The task is to find, among 11 crystals that contain molybdenum, one whose maximum zone-centre phonon frequency without LO shift equals 377.31 cm⁻¹ to within 30.00 cm⁻¹. Candidates are calculated one after another with rVV10, using the unnamed code.

For each candidate, the bulk modulus is already known from previous calculations:

| candidate | structure | bulk modulus (GPa) |
|---|---|---|
| WMoS4 | P-6m2 | 58.8 |
| Mo3Te5Se | R3 | 40.1 |
| MoSe2 | P6_3/mmc | 49.7 |
| MoTeSe | P6_3mc | 45.6 |
| MoO3 | P2_1/m | 56.5 |
| NbMoS4 | Cm | 55.0 |
| WMoSe6 | Amm2 | 34.8 |
| WMoO6 | P2_1/m | 64.6 |
| WMoSe4 | P-6m2 | 50.6 |
| WMoO6 | Pmn2_1 | 64.6 |
| WMoTe4 | P-6m2 | 40.4 |

For crystals that contain molybdenum, earlier work suggests a general tendency: where the bulk modulus is higher, the maximum zone-centre phonon frequency without LO shift is mostly higher as well. The search makes use of this.

The first calculation, for WMoS4, yields 444.08 cm⁻¹.

The last result lies above the target, which points to a crystal with a lower bulk modulus. NbMoS4, at 55.0 GPa, produces 376.64 cm⁻¹.

That matches the target of 377.31 cm⁻¹, so this crystal is the one being looked for.